Among 10 crystals that contain niobium, we seek one whose density is 5.409 g/cm³, within 0.200 g/cm³. Calculations with PBEsol in GPAW check the candidates one at a time.

For each candidate, the table shows its known mean atomic mass.

| candidate | mean atomic mass (u) |
|---|---|
| NbC (WC type) | 52 |
| Hf4NbCrN6 (P-3m1) | 79 |
| SrNbO3 (R-3c) | 46 |
| Nb2CS (P6_3/mmc) | 57 |
| TaNb2SbC2S2 (Pmm2) | 72 |
| NbVN2 (Pmmn) | 43 |
| SrCaNb2O6 (Imm2) | 41 |
| NbCo2Rh (P4/mmm) | 78 |
| NbCrSi (P-62m) | 58 |
| NbBiO4 (Cmmm) | 61 |

Earlier results give a useful hint, at least for crystals that contain niobium. The mean atomic masses and densities mostly move together. So a candidate with a higher mean atomic mass likely has a higher density.

The search begins with NbCrSi. The calculation gives 6.990 g/cm³.

To bring the value down, we need a lower mean atomic mass. SrNbO3 has 46 u and gives 5.898 g/cm³.

Fitting a straight line to the last two results gives a mean atomic mass of about 41 u. So SrCaNb2O6 is next, at 41 u. Its result is 5.434 g/cm³.

The result is within the tolerance of the target value. This crystal is the answer.